Finding a crystal with a chosen formation energy among crystals that contain potassium

Among 12 crystals that contain potassium, we seek one whose formation energy equals -1.559 eV/atom within 0.090 eV/atom, evaluating the candidates one after another with PBE in VASP. Values of the mean nearest-neighbour distance from earlier calculations are available for all candidates and appear in the table that follows.

```
candidate	mean nearest-neighbour distance (Å)
KLi2Ta2Nb2AgO12 (R3)	1.99
CsKSn2I6 (P4/mmm)	3.39
K4SnO4 (P-1)	2.32
K2PH4N (Pm)	1.63
K2AuBi (F-43m)	3.39
KNi2S2 (I4/mmm)	2.47
KLaZrHfO6 (I-4)	2.20
RbKIn2B2P4H2O18 (P1)	1.58
K2ZrAl2O6 (R-3m)	1.95
KNaAu4 (P6_3mc)	3.00
KSnAsCl2 (P-6m2)	2.80
KBiO2 (P6_3/mmc)	2.45
```

Earlier results for crystals that contain potassium show that those with a larger mean nearest-neighbour distance mostly have a higher formation energy, and this guided the choice of candidates.

The first calculation, for KNaAu4, yields -0.317 eV/atom. This is too high, so a crystal with a smaller mean nearest-neighbour distance comes next: KLaZrHfO6, whose mean nearest-neighbour distance is 2.20 Å. It gives -3.247 eV/atom. Following a linear estimate of about 2.66 Å for the mean nearest-neighbour distance, we choose KSnAsCl2, the closest remaining candidate at 2.80 Å, and obtain -0.838 eV/atom. A linear estimate from the last two results places the target near a mean nearest-neighbour distance of 2.62 Å, so we take KNi2S2, the closest remaining candidate at 2.47 Å, which yields -0.607 eV/atom. With KNi2S2, the result moves away from the target despite the rule of thumb, so the mean nearest-neighbour distance is not the only factor. The search goes on. To bring the result down, we choose a crystal with a smaller mean nearest-neighbour distance, K4SnO4 at 2.32 Å, which gives -1.533 eV/atom. Its value matches the target of -1.559 eV/atom within the tolerance, so this crystal is the one the search was looking for.